The question here is which pressure gives SiGe (zinc blende) a volume per atom of 21.044 Å³, within 0.040 Å³. I calculated it with Tersoff in LAMMPS. Runs are possible at 0, 1, 2, 3 and 4 GPa and at no other settings.

I began with 3 GPa and got 20.593 Å³. The result so far is too low. Since pressure lowers the volume per atom, I moved to 1 GPa, which gives 21.033 Å³. The target of 21.044 Å³ is met within the tolerance, and the search stops.